Calculations with r2SCAN+rVV10 in the unnamed code were used to locate the isotropic strain at which the shortest interatomic distance of SnO (litharge) came to 2.236 Å, within 0.004 Å. Only the settings -0.8, 0, +1.97 and +5.69 % were available for the calculations.

At 0 %, the initial run resulted in 2.216 Å. The value obtained so far was too low. Since stretching the lattice lengthens the bonds, the search moved to +1.97 %, which gave 2.238 Å. The result was accordingly accepted as matching the target of 2.236 Å, and the search was stopped.